At which biaxial strain in the (001) plane does the density of BiSbO4 (C2/c) reach 8.294 g/cm³, within 0.010 g/cm³? PBEsol calculations in VASP 6.6.1 are used to find out. Calculations are available only at -1, 0, +1 and +2 %.

The first run, at 0 %, gives 8.368 g/cm³.

The current value is too high. It is known that stretching a crystal usually lowers its density. Accordingly, +2 % comes next and yields 8.223 g/cm³.

The last two runs, joined by a straight line, point to about +1.0 %. At +1 %, the nearest setting available, the result is 8.293 g/cm³.

That matches the target of 8.294 g/cm³ within the tolerance, and the search stops here.